Search among crystals that contain phosphorus for a given band gap

The target was a band gap of 1.29 eV, within 0.08 eV, among 13 crystals that contain phosphorus. Each candidate was calculated separately with PBE+D3(BJ) in GPAW. Before the search, the formation energy of each candidate was known from earlier calculations. The values were these.

```json
[
  {"candidate": "CaMgPCl (R3m)", "formation energy (eV/atom)": -1.470},
  {"candidate": "AsPTe3 (C2/m)", "formation energy (eV/atom)": 0.042},
  {"candidate": "Al2AsP (Pmn2_1)", "formation energy (eV/atom)": -0.496},
  {"candidate": "Al2Ga3As2P3 (Cm)", "formation energy (eV/atom)": -0.407},
  {"candidate": "Hg2PI (R3m)", "formation energy (eV/atom)": -0.121},
  {"candidate": "Zn2PI (P3m1)", "formation energy (eV/atom)": -0.347},
  {"candidate": "CuAsPCl (P3m1)", "formation energy (eV/atom)": -0.172},
  {"candidate": "Cu2SnP2Cl2 (Fmm2)", "formation energy (eV/atom)": -0.196},
  {"candidate": "Al3GaP4 (P-43m)", "formation energy (eV/atom)": -0.536},
  {"candidate": "AsPF10 (P-1)", "formation energy (eV/atom)": -2.180},
  {"candidate": "AsPBr4N2 (Cm)", "formation energy (eV/atom)": -0.204},
  {"candidate": "Si3Ge3As2P4 (Cm)", "formation energy (eV/atom)": -0.054},
  {"candidate": "InCuP2Se6 (P-31c)", "formation energy (eV/atom)": -0.190}
]
```

Since earlier results for crystals that contain phosphorus had mostly paired a higher formation energy with a smaller band gap, this relation was used to pick the next candidate.

1. The first candidate was Cu2SnP2Cl2, with a band gap of 0.00 eV.
2. A result that low called for a lower formation energy. The next candidate, Al3GaP4, with a formation energy of -0.536 eV/atom, gave 1.64 eV.
3. The linear estimate from the last two results pointed to a formation energy of about -0.463 eV/atom, and Al2AsP, whose formation energy was -0.496 eV/atom, came closest of the remaining crystals. It gave 1.34 eV.

This crystal met the tolerance, and the search stopped after three runs.